This search looked for the pressure that brought the entropy at 298 K of Be (hcp) to 8.54 J/(K·mol of atoms), within 0.04 J/(K·mol of atoms), using PET-OMAD-S calculations in UPET. The settings open to the runs were limited to 0, 1.5, 3, 4.5 and 6 GPa.

A first run was made at 1.5 GPa, giving 8.72 J/(K·mol of atoms). The result lay above the target, and a second point was needed to find the direction. At 0 GPa the value was 8.97 J/(K·mol of atoms). A straight line through the last two runs reached the target at about 2.6 GPa. The nearest available setting was 3 GPa, which gave 8.52 J/(K·mol of atoms). This met the target: at 3 GPa the value was 8.52 J/(K·mol of atoms), after three runs in all.

The runs described above are collected in the table below, in the order in which they were performed.

| pressure (GPa) | entropy at 298 K (J/(K·mol of atoms)) |
|---|---|
| 1.5 | 8.72 |
| 0 | 8.97 |
| 3 | 8.52 |